The biaxial strain in the (001) plane is varied for EuGa2Se2S2 (Pm). The aim is a mean nearest-neighbour distance of 2.458 Å, with a tolerance of 0.001 Å. UPET computes each run with PET-OMat-S. Only the following settings can be computed: -1.5, 0, +1.5 and +3 %.

At 0 %, the first run yields 2.466 Å.

The value so far is too high. We know that stretching a crystal usually moves its atoms apart. The next setting is therefore -1.5 %. It gives 2.458 Å.

This is close enough. The search is complete after two runs.